Searching crystals of four elements for a target minimum direct gap

Which of 15 crystals of four elements has a minimum direct gap of 0.50 eV, within 0.05 eV? The minimum direct gap is calculated with r2SCAN+rVV10 in VASP 6.6.1, one candidate at a time. The crystal structures were relaxed beforehand with PBE+D3(BJ), a different method from the one used for these values. The mean atomic mass of each candidate is already known and is listed below.

```
candidate    structure  mean atomic mass (u)
AlB3P2N2          Pmm2                  18.7
Sc3BiTe4Se2        R3m                 101.2
ScAsTeSe2          R3m                  81.1
GaH4NF4         I4/mcm                  16.4
W3MoSeS7          P3m1                  79.2
ScSb3Te5S          R3m                 108.0
PtSn2SeS5           Cm                  74.6
ScBiTeSe2          R3m                 107.9
NbReSe2S2           Cm                  83.5
NbBiSe2S2           Pm                  87.3
HfSnSe3S          P3m1                  94.4
TiSn2Se2S4       P-3m1                  63.5
KNbSb2O6          P4mm                  47.2
W3MoSe6S2           Pm                  98.8
BiSb3Te3Se3        R3m                 119.4
```

The choice is guided by a trend seen earlier for crystals of four elements. Those with a higher mean atomic mass mostly show a smaller minimum direct gap. The search begins with KNbSb2O6, whose minimum direct gap is 1.43 eV. Above the target. Next is TiSn2Se2S4, with a mean atomic mass of 63.5 u, which is higher. The calculation gives 0.48 eV. Since this lies within the tolerance, the search ends with this crystal.